WMo2S6 (Cm): volume per atom as controlled by strain along [010] under uniaxial stress

The aim is to find the strain along [010] under uniaxial stress at which WMo2S6 (Cm) has a volume per atom of 17.160 Å³ (tolerance 0.010 Å³). Calculations were run with PBE+D3(BJ) in GPAW 26.7.0. The available settings are limited to -1.5, -0.75, 0, +0.75 and +1.5 %.

Run 1 is at +0.75 % and gives 17.303 Å³. It is known that stretching a crystal usually gives it more volume. As the value at this point was too high, 0 % was chosen next and returned 17.231 Å³. Drawing a straight line through the last two results puts the target near -0.74 %. At -0.75 %, the nearest setting available, the value is 17.156 Å³. The result falls within the tolerance, which completes the search.